One candidate at a time, PBE calculations in VASP 6.6.1 give the volume per atom of 11 crystals of space group Immm that contain antimony until one reaches 43.39 Å³, within 0.50 Å³. For all candidates, the mean atomic mass is available beforehand:

| candidate | mean atomic mass (u) |
|---|---|
| BiSbSe3 | 113.5 |
| YSc2Sb3 | 90.7 |
| GaSbTe3 | 114.9 |
| Y2ScSb3 | 98.0 |
| In3Sb2N | 100.3 |
| TaBi2SbO8 | 70.7 |
| Ba3SrSb2 | 123.9 |
| Sr3Ni6Sb4P2 | 77.6 |
| YSbSe3 | 89.5 |
| AlIn5Sb6 | 111.0 |
| InSbTe3 | 123.9 |

For crystals of space group Immm that contain antimony, a higher mean atomic mass has mostly come with a larger volume per atom in earlier results, and the choice uses this.

YSbSe3 comes first, with a volume per atom of 27.53 Å³.

To bring the value up, the next candidate has a higher mean atomic mass: Ba3SrSb2 (123.9 u). It returns 43.12 Å³.

This is the crystal that was looked for.